The target is a lattice parameter a of 5.2940 Å (within 0.0600 Å) for SiC (zinc blende). Calculations with PBE in CP2K locate the required share of C replaced by Ge. Within this study, simulations are restricted to 0, 25, 75 and 100 %.

At 100 %, the initial calculation yields 5.6094 Å. Starting from the outermost setting produced a result that was too high. This leaves one side of the range, and 25 % is tried next, giving 4.6876 Å. Following a straight line through the latest pair of runs points to roughly 74 %. The calculation at 75 % returns 5.2952 Å. This lies within the tolerance of the target, so the search ends after three runs.